Among 9 films with (10-10) faces, we look for one with an ionisation energy of 4.92 eV within 0.07 eV, calculating the ionisation energy with PBEsol in VASP for one candidate at a time. We use crystal structures that were relaxed beforehand with PBE.

Earlier calculations give the band gap of each candidate, as the following table lists.

| candidate | crystal structure | film | band gap (eV) |
|---|---|---|---|
| AlN(10-10) | wurtzite | 13.5 Å | 2.66 |
| BN(10-10) | wurtzite | 19.9 Å | 3.72 |
| MgS(10-10) | P6_3mc | 7.0 Å | 2.73 |
| GaAs(10-10) | wurtzite | 14.1 Å | 0.62 |
| HgSe(10-10) | P3_221 | 12.4 Å | 1.27 |
| CdSe(10-10) | wurtzite | 7.6 Å | 1.29 |
| BaLiBi(10-10) | P-62m | 14.5 Å | 0.44 |
| SiC(10-10) | P6_3mc | 10.7 Å, H-capped | 2.45 |
| LaCl3(10-10) | P6_3/m | 13.2 Å | 3.74 |

The choice follows a trend from earlier results for films with (10-10) faces: where the band gap is larger, the ionisation energy is mostly higher as well. For the first candidate, HgSe(10-10), the calculation yields 5.74 eV. The result is too high. A smaller band gap points to GaAs(10-10), with 0.62 eV, and the calculation gives 4.91 eV. The result matches the target within the tolerance, which identifies this crystal as the one sought.